### Screening of crystals of three elements for a target density

The task was to find which of 10 crystals of three elements has a density of 6.19 g/cm³, within 0.20 g/cm³. The density was calculated for one candidate at a time with PBE in Quantum ESPRESSO. Known values of the mean atomic mass for the candidates are tabulated below.

| candidate | mean atomic mass (u) |
|---|---|
| ZrSiO4 (I-4m2) | 30.55 |
| Sc4In3N7 (R-3m) | 44.45 |
| LaAg3Si2 (P6/mmm) | 86.45 |
| CoNiRu2 (P3m1) | 79.94 |
| LiNiSn2 (P-3m1) | 75.76 |
| ZnCdSe2 (P3m1) | 83.93 |
| Pb4Te3Se (Pm-3m) | 161.32 |
| ZnSiCl6 (R-3) | 38.27 |
| Ca2LiAl (Heusler) | 28.52 |
| BiVO4 (Cmmm) | 53.99 |

Earlier results for crystals of three elements showed that those with a higher mean atomic mass mostly had a higher density. This trend was used to choose the next candidate. Run one was done for ZrSiO4 and gave 4.34 g/cm³. Since the value fell short of the target, BiVO4 was chosen for its higher mean atomic mass of 53.99 u. The result was 6.84 g/cm³. A straight line through the last two results put the target at a mean atomic mass of about 47.90 u. Of the remaining candidates, Sc4In3N7 came nearest (44.45 u) and gave 6.09 g/cm³. This crystal satisfied the criterion, and the search was closed.